Which of 9 crystals of space group R-3m that contain niobium has a density of states near the Fermi level of 1.4 states/eV per atom, within 0.1 states/eV per atom? To answer this, the candidates are calculated one at a time with PBEsol in GPAW. For each candidate, the known mean atomic mass is listed below.

| candidate | mean atomic mass (u) |
|---|---|
| ScNbC2 | 40.5 |
| TiNb | 70.4 |
| HfNb | 135.7 |
| TiNbSi2 | 49.2 |
| Nb3Al | 76.4 |
| TiNbGe2 | 71.5 |
| TiNbC2 | 41.2 |
| NbVC2 | 42.0 |
| NbSnO4 | 45.9 |

For crystals of space group R-3m that contain niobium, a higher mean atomic mass mostly goes with a higher density of states near the Fermi level. The search uses this as a guide.

The first candidate is ScNbC2. Its density of states near the Fermi level comes out as 0.2 states/eV per atom. The result is too low. The next candidate is Nb3Al, with a higher mean atomic mass of 76.4 u. It gives 0.8 states/eV per atom. Since this is too low, HfNb is chosen next. Its mean atomic mass, 135.7 u, is higher. It gives 1.4 states/eV per atom. This crystal fits. Three runs were made in all.